## Screening crystals of space group P-4m2 for a specified Debye temperature

To find which of 9 crystals of space group P-4m2 reaches a Debye temperature of 229.1 K within 20.0 K, the Debye temperature is calculated for one candidate after another with PBEsol in VASP.

The following table gives the known mean atomic mass of every candidate.

| candidate | mean atomic mass (u) |
|---|---|
| TiAlN2 | 25.7 |
| MgZnSe2 | 61.9 |
| Cd3HgTe4 | 131.0 |
| LiIn3As2Se2 | 82.4 |
| InNiSb2 | 104.3 |
| In4AsP3 | 78.4 |
| Al2Ga3InN6 | 38.5 |
| GaInBi2 | 150.6 |
| La2O3 | 65.2 |

Among crystals of space group P-4m2, a higher mean atomic mass mostly goes with a lower Debye temperature, according to earlier results. The search uses this.

The search starts with Al2Ga3InN6, which gives 611.5 K.

Since the value is above the target, a candidate with a higher mean atomic mass follows: InNiSb2, at 104.3 u. Result: 121.5 K.

Joining the last two results by a straight line, the target corresponds to a mean atomic mass near 89.9 u. Next is LiIn3As2Se2, at 82.4 u, giving 215.7 K.

This crystal meets the criterion, so no further candidates are checked.